### Finding a target minimum direct gap among crystals of space group C2/m

Among 10 crystals of space group C2/m, we looked for one with a minimum direct gap of 0.81 eV, within 0.10 eV. The minimum direct gap was calculated with PBE in FLEUR, candidate by candidate. Before these calculations, the structures were relaxed with PBEsol. We already had the mean atomic mass of all candidates. Here it is.

```
candidate,mean atomic mass (u)
LiAg7O4,68.84
ZrHfSi2Ge4O16,36.35
Ga2O3,37.49
ScInO3,41.55
Pb2OF5,65.67
LiNbO3,29.57
TaInN2O,67.96
YGaInN3,52.58
Mg3CdF8,28.11
Ba4P2ClF,83.21
```

The choice followed earlier results for crystals of space group C2/m. In these, the minimum direct gap was mostly smaller where the mean atomic mass was higher.

We started with YGaInN3. It gave 0.93 eV. The result was above the target. We chose Pb2OF5, whose mean atomic mass was higher at 65.67 u. It gave 1.65 eV. Pb2OF5 moved the result away from the target, contrary to the rule. Other things besides mean atomic mass mattered. The search went on. Since the value was above the target, the search moved to a higher mean atomic mass with LiAg7O4, at 68.84 u, which gave 0.54 eV. This was too low. We picked TaInN2O, with a lower mean atomic mass of 67.96 u. The result was 0.77 eV. This crystal met the target of 0.81 eV. The search ended.